Calculations with r2SCAN in VASP determine at which pressure the mean nearest-neighbour distance of Y2PF3 (Cmmm) reaches 2.216 Å within 0.002 Å. Calculations are available only at 0, 2, 4 and 6 GPa.

A first run at 2 GPa gives 2.248 Å. The result is too high. It is known that pressure usually brings the atoms closer together, which points to 4 GPa. The run at 4 GPa gives 2.232 Å.

A linear estimate from the last two runs puts the target at about 6.0 GPa. The nearest setting available is 6 GPa, which gives 2.217 Å. This meets the target within tolerance, which ends the search.

Below, each run is listed in the order in which it was carried out.

<table>
<tr><th>pressure (GPa)</th><th>mean nearest-neighbour distance (Å)</th></tr>
<tr><td>2</td><td>2.248</td></tr>
<tr><td>4</td><td>2.232</td></tr>
<tr><td>6</td><td>2.217</td></tr>
</table>